Take K3I2Cl (P-3m1). We change its biaxial strain in the (11-20) plane until the minimum direct gap is 4.29 eV, within 0.01 eV. The calculations are r2SCAN, done in the unnamed plane-wave code. Nothing between the listed points is computed. The available settings are -2.4, -1.2, 0, +1.2 and +2.4 %.

Start with -1.2 %. The value comes out at 4.49 eV. Too high. With only one point, the direction is unclear. A second run at 0 % gives 4.46 eV.

Right direction, too small a step. We push on to +1.2 %. The result is 4.38 eV. From a straight line through the last two runs, the target sits at roughly +2.5 %. Running at +2.4 %, the closest option, gives 4.29 eV. That is close enough to the target. The search took four runs.